Screening of crystals of the NiAs type for a prescribed mean nearest-neighbour distance

Using Quantum ESPRESSO and PBEsol, the mean nearest-neighbour distance is calculated for candidates from a set of 12 crystals of the NiAs type, one at a time, until a value within 0.0300 Å of 2.5172 Å is found. Known values of mean atomic mass for all candidates:

\begin{tabular}{lr}
\hline
candidate & mean atomic mass (u) \\
\hline
TiAl & 37 \\
GaN & 42 \\
InN & 64 \\
LiBr & 43 \\
AgPt & 151 \\
MoN & 55 \\
MgO & 20 \\
MnSb & 88 \\
RuAs & 88 \\
AlN & 20 \\
NiS & 45 \\
ZrN & 53 \\
\hline
\end{tabular}

Selection rule, valid for crystals of the NiAs type: a higher mean atomic mass mostly indicates a larger mean nearest-neighbour distance, according to earlier results.

The search begins with NiS, which gives 2.3400 Å.

Since the value falls short of the target, the search moves to a higher mean atomic mass. InN, at 64 u, gives 2.3446 Å.

Below target. Selecting a higher mean atomic mass: RuAs, mean atomic mass 88 u, result 2.5035 Å.

This crystal meets the criterion, which concludes the search.